Using LDA in VASP, we will calculate the electron affinity of 12 single layers one by one until we find one at 3.4 eV, allowing a deviation of 0.1 eV. Before these calculations, the crystal structures had been relaxed with PBE+D3(BJ). Here is the band gap of every candidate, taken from earlier calculations:

| candidate | band gap (eV) |
|---|---|
| As2Te3 | 0.624 |
| Bi2Sb2Te3Se3 | 0.361 |
| SiGeP2 | 1.618 |
| MgAl2H8 | 4.412 |
| PbO | 2.594 |
| AsI3 | 2.143 |
| As2Se3 | 1.356 |
| BiClO | 2.651 |
| As2S3 | 1.894 |
| GaTe | 1.428 |
| In2NCl | 0.962 |
| PtSnSe2S2 | 1.118 |

Among single layers, those with a larger band gap have mostly shown a smaller electron affinity in earlier results. That rule guides the choice here.

1. Starting with SiGeP2, the calculation yields 4.2 eV.
2. The value lies above the target. A crystal with a larger band gap is therefore next: BiClO, whose band gap is 2.651 eV. It gives 5.0 eV.
3. The result for BiClO moved away from the target, against the rule of thumb. So band gap is not all that counts, and the search continues. Because the result is too high, we choose MgAl2H8, whose band gap of 4.412 eV is larger. Its result is 3.4 eV.

This is the crystal we were looking for, so the search is finished.